The pressure is sought at which the volume per atom of TiSi (Cmmm) comes to 13.43 Å³, to within 0.03 Å³. Runs use PBEsol with VASP. Calculations are available only at 0, 2.5, 5 and 7.5 GPa.

A first calculation at 0 GPa yields 14.10 Å³. The last result is too high. As pressure lowers the volume per atom, the next candidate is 5 GPa, whose run gives 13.64 Å³. A linear estimate through the last two points gives about 7.3 GPa, so the next run is at 7.5 GPa. It yields 13.44 Å³. This is within the tolerance of the target, and the search ends after three runs.